Using Quantum ESPRESSO with PBE, we search for the biaxial strain in the (0001) plane at which GaAlN2 (P3m1) has a minimum direct gap of 2.521 eV, to within 0.009 eV. Runs can be done at -2, -1, 0, +1 and +2 %, but not at any setting in between or beyond.

The first run, at -1 %, gives 2.603 eV. Since the result is too high and the direction is not yet known, we make a second run at +1 %. The result is 2.516 eV. That meets the target of 2.521 eV. The search is complete after two runs. Exactly 2.521 eV would correspond to about +0.89 %, interpolating between the runs.